## Progress on adjusting share of Co replaced by Ir to bring the density of TiCoSb (half-Heusler) to a target value

For TiCoSb (half-Heusler), the task is to tune the share of Co replaced by Ir until the density is 9.9 g/cm³, within 0.1 g/cm³. Each setting is calculated with PBEsol in VASP 6.6.1. The available settings are 0, 25, 50, 75 and 100 %, and any answer must come from this list.

The search begins at 50 %, with a result of 9.2 g/cm³. Too low, and with one run we do not know in which direction to change the setting. The second run, at 25 %, gives 8.5 g/cm³.

The last two runs define a straight line that crosses the target at about 75 %. At 75 %, the closest setting we can use, the result is 9.9 g/cm³. This lies close enough to the target value of 9.9 g/cm³, so no further runs are needed.